**Screening crystals of three elements for a given minimum direct gap**

Target: a minimum direct gap of 3.55 eV, within 0.10 eV. Candidates: 9 crystals of three elements. Method: HSEsol in VASP, one candidate per run. The geometries had been relaxed with r2SCAN before the present calculations. The mean atomic mass of every candidate is already known and is listed below.

```
candidate  structure  mean atomic mass (u)
Al3In2P5         R3m                    47
MgZnO2          R-3m                    30
Ge2SiN4       spinel                    33
CdSnO3          C2/m                    56
Ge2Sb2Se5         Cm                    87
AlIn2As3        P3m1                    80
AlIn2As3       I-4m2                    80
Ge3Te2Se      I4/mmm                    92
CuBiSe2         R-3m                   108
```

Previous results on crystals of three elements indicate that the minimum direct gap is mostly smaller when the mean atomic mass is higher. This trend directs the search. First, CdSnO3 is calculated. Result: 2.17 eV. Too low. A crystal with a lower mean atomic mass is chosen, MgZnO2 (30 u), and gives 4.01 eV. The last two results define a straight line that reaches the target at a mean atomic mass of about 36 u. The next candidate, Ge2SiN4 (33 u), gives 2.93 eV. Outcome: no crystal found. Taken together, the results and the search rule put the expected mean atomic mass between 30 u and 33 u. None of the candidates not yet computed falls in this interval. Closest value obtained: 4.01 eV, for MgZnO2.